Search for a specified volume per atom in crystals that contain sulfur

This section identifies which of 11 crystals that contain sulfur reaches a volume per atom of 14.199 Å³ to within 0.500 Å³. Each candidate is calculated in turn with BLYP+D3 in SIESTA.

The table below gives the known mean atomic mass for every candidate.

| candidate | mean atomic mass (u) |
|---|---|
| ZnS (P6_3mc) | 49 |
| Mg3ZnS2O2 (Cmmm) | 29 |
| MgZn5S6 (P3m1) | 45 |
| AlInCu2S4 (I-4) | 50 |
| Mg3ZnSO3 (Amm2) | 27 |
| GaIn3Se2S2 (R3m) | 80 |
| Mg3ZnS4 (Cmmm) | 33 |
| Cd12TeSeS10 (P1) | 78 |
| CdS (P6_3mc) | 72 |
| MgS (P6_3mc) | 28 |
| Cd6SeS5 (Cm) | 76 |

Earlier results for crystals that contain sulfur show that those with a higher mean atomic mass mostly have a larger volume per atom. This guides the choice of candidates.

CdS is calculated first and gives a volume per atom of 25.266 Å³. Since the result exceeds the target, the next candidate has a lower mean atomic mass. This is Mg3ZnSO3 (27 u), which gives 11.808 Å³. A straight line through the two most recent results meets the target at a mean atomic mass near 35 u. The nearest remaining candidate, Mg3ZnS4 with 33 u, gives 17.983 Å³. The linear estimate from the last two results places the target near a mean atomic mass of 29 u. The closest remaining candidate is Mg3ZnS2O2, at 29 u, which yields 14.353 Å³. The value for Mg3ZnS2O2, 14.353 Å³, meets the target of 14.199 Å³ after four runs.